I sought the biaxial strain in the (100) plane at which the volume per atom of FeHO2 (Pmn2_1) reaches 6.79 Å³ within 0.01 Å³, using PBEsol calculations in VASP. Calculations can be carried out only at the following settings: -1.5, -1, -0.5 and 0 %.

My first run used 0 % and gave a value of 6.85 Å³. It is known that stretching a crystal usually gives it more volume. As my value so far was too high, I moved to -0.5 %, where the calculation gave 6.82 Å³.

From a linear estimate through the last two points, the target should lie at roughly -1.00 %. I chose -1 % as the nearest available setting, which gave 6.79 Å³. This is close enough to 6.79 Å³ to fall within the tolerance, so no further runs were needed.